This section searches 15 crystals that contain tungsten for one with a formation energy of -0.8187 eV/atom. A deviation of 0.0300 eV/atom is allowed. Each candidate is calculated separately with rVV10 in the unnamed code. We begin with known values. The following table gives the volume per atom of each candidate from earlier calculations.

```
candidate          volume per atom (Å³)
Re3WTe4S4 (P3m1)                   21.9
WTe2 (Pmn2_1)                      27.0
WSnSe2S2 (P3m1)                    22.4
ReW3TeS7 (P3m1)                    19.3
ReW3Te4Se4 (P3m1)                  23.9
Nb2WMoSe4S4 (Pm)                   20.8
TaW3Te4Se4 (P3m1)                  24.3
W2Te3Se (P3m1)                     25.2
WSn3Se8 (P-3m1)                    25.7
WMoO6 (Pm)                         12.9
CrWS4 (P-6m2)                      17.7
W3MoSe8 (P-6m2)                    21.4
WMo3Te4Se4 (Imm2)                  24.0
NbW2CN2 (Pm)                       11.6
WMoSe4 (Pmma)                      21.4
```

The choice of candidate follows earlier results. For crystals that contain tungsten, the volume per atom and the formation energy mostly rise together. The search begins with WMoO6. Its formation energy is -2.1759 eV/atom. The result falls short of the target. The next crystal needs a larger volume per atom. WMo3Te4Se4 fits this with 24.0 Å³. Its result is -0.3366 eV/atom. This is too high. The next choice is Nb2WMoSe4S4, which has a smaller volume per atom of 20.8 Å³. Its result is -0.8433 eV/atom. The result lies within the tolerance. This crystal is the answer, found after three runs.